Among 11 crystals that contain germanium, I searched for the one whose mean nearest-neighbour distance is 1.92 Å, with a tolerance of 0.05 Å. I calculated the mean nearest-neighbour distance for each candidate in turn using r2SCAN in GPAW 26.7.0. The table below lists the mean atomic mass of each candidate, which was already known.

\begin{tabular}{lrr}
\hline
candidate & structure & mean atomic mass (u) \\
\hline
Si5Ge3 & Amm2 & 44.79 \\
GeSnTe2 & R3m & 111.63 \\
ZnCo2Ge & Heusler & 63.97 \\
GeSn3 & Cc & 107.19 \\
SiGeO4 & F-43m & 27.45 \\
TiVGe2 & Immm & 61.02 \\
Si5Ge3C4 & Pm & 33.86 \\
CsGeI2Br & Pmmm & 107.85 \\
Si3Ge & C2/m & 39.22 \\
Si6GeSnO16 & C2/m & 25.66 \\
MgGeP2 & R-3m & 39.72 \\
\hline
\end{tabular}

Earlier results for crystals that contain germanium show that those with a higher mean atomic mass mostly have a larger mean nearest-neighbour distance. I used this to guide my choice.

The search started with MgGeP2, whose mean nearest-neighbour distance turned out to be 2.57 Å. Because the result was too high, I looked for a lower mean atomic mass and chose Si6GeSnO16 at 25.66 u. I got 1.79 Å. A linear estimate from the last two results pointed to a mean atomic mass of about 28.00 u. I picked SiGeO4, with 27.45 u, as the closest remaining crystal and obtained 1.63 Å. Against my expectation, SiGeO4 moved the result away from the target. So other things besides the mean atomic mass must play a role, and I carried on. Because the result was too low, I looked for a higher mean atomic mass and chose Si3Ge at 39.22 u. I got 2.37 Å. I drew a straight line through my last two results, which reaches the target at a mean atomic mass of roughly 32.06 u. I therefore chose Si5Ge3C4, whose mean atomic mass is 33.86 u, and got 1.93 Å. That meets the target of 1.92 Å within the tolerance, so this is the crystal I wanted, found after five runs.